### Screening crystals that contain tellurium by band gap

Using HSE06 in VASP 6.6.1, I calculate the band gap of one candidate at a time until one of 13 crystals that contain tellurium reaches 0.7 eV, within 0.1 eV. Before these calculations, I relaxed the crystal structures with r2SCAN. For every candidate I already know the mean atomic mass, as the following table shows.

```
candidate           mean atomic mass (u)
KNa3Te2O6 (P-3)                       38
TiPdTe2S2 (P2/m)                      79
MgTe2 (R-3m)                          93
MgBe3Te4 (P-43m)                      70
PdPt3Te7Se (P1)                      139
CdCu2GeTe4 (P1)                      103
Y2Te2O (P-6m2)                        90
AlAgTe2 (I-42d)                       98
Mg2ZnHgTeS3 (Cm)                      67
ZnCu2GeTe2Se2 (P1)                    85
AlInCuAuTe4 (I-4)                    114
Sn3TeSeS (P3m1)                       99
AlNi2AgTe4 (I-42m)                    95
```

I choose the next candidate using a trend from earlier results: in crystals that contain tellurium, a higher mean atomic mass mostly comes with a smaller band gap.

For CdCu2GeTe4, the first crystal I calculate, the result is 0.0 eV. Too low, so the next candidate should have a lower mean atomic mass. I pick Y2Te2O, with 90 u, which gives 1.2 eV. A straight line through the last two results puts the target at a mean atomic mass of about 95 u. Of the crystals left, AlNi2AgTe4 comes nearest, with 95 u, and it gives 0.0 eV. The result lies below the target. Next I take MgTe2, with a lower mean atomic mass of 93 u, and obtain 0.0 eV. If the results so far and the search rule are right, the wanted crystal has a mean atomic mass between 90 u and 93 u. I find no untried candidate in that range, so I end the search here. The closest I got was Y2Te2O, at 1.2 eV, against a target of 0.7 eV.